I want to find the biaxial strain in the (001) plane at which MnFeNi5Pd (P4/mmm) has a density of 9.25 g/cm³, within 0.01 g/cm³. For this I use PET-OMat-S in UPET 0.3.1. For this question I work with the settings -2.25, -1.5, -0.75 and 0 % only, because those are the ones at which a run can be done.

My first calculation is at 0 %. It gives 9.01 g/cm³. I have a value that is too low. Because stretching a crystal usually lowers its density, the next setting to try is −0.75 %, and it yields 9.08 g/cm³.

The linear estimate from the last two runs is about −2.57 %. The nearest setting I can use is −2.25 %, and there I obtain 9.25 g/cm³. This is close enough. The answer is −2.25 %, where the value is 9.25 g/cm³.

The next table gathers the runs described so far, listed in the order I ran them.

| strain (%) | density (g/cm³) |
|---|---|
| 0 | 9.01 |
| −0.75 | 9.08 |
| −2.25 | 9.25 |